For BaZrO3 (cubic perovskite), we search for the biaxial strain in the (111) plane that brings the density to 6.02 g/cm³, allowing a deviation of 0.01 g/cm³. All runs use PET-MAD-S 1.6 in UPET 0.3.1. Only the following settings are available for runs: -1, 0, +1 and +2 %.

Starting at 0 %, we find 6.19 g/cm³. The value so far is too high. Since stretching a crystal usually lowers its density, the next setting should be +2 %. The run at +2 % gives 6.03 g/cm³. We have reached the target of 6.02 g/cm³ within the tolerance, which ends the search.